Which of 9 crystals that contain indium has a maximum zone-centre phonon frequency without LO shift of 834.6 cm⁻¹, within 20.0 cm⁻¹? To answer this, the maximum zone-centre phonon frequency without LO shift is calculated for one candidate at a time with PBEsol in the unnamed code. The following table lists the bulk modulus of the candidates, drawn from calculations carried out earlier.

| candidate | structure | bulk modulus (GPa) |
|---|---|---|
| AlInCu2SeS3 | P1 | 78.92 |
| In8Ag3Au | Pm-3m | 59.09 |
| Al3GaInN5 | R3m | 180.54 |
| MgGaInTe4 | I-4 | 27.72 |
| InAuTe2 | I-42d | 50.36 |
| Y2GaInO6 | P-6m2 | 163.03 |
| In4SbAs2P | Cm | 53.78 |
| In2Ag2SeS3 | C2 | 59.94 |
| InAu2SnSb | P3m1 | 74.67 |

In earlier results for crystals that contain indium, a higher maximum zone-centre phonon frequency without LO shift was mostly found where the bulk modulus was higher. This relation, limited to crystals that contain indium, is used to select candidates.

The search starts with Y2GaInO6, which gives 693.4 cm⁻¹. The value is too low. A crystal with a higher bulk modulus is taken next, Al3GaInN5 (180.54 GPa), and gives 826.0 cm⁻¹. The crystal sought has therefore been found, after two runs.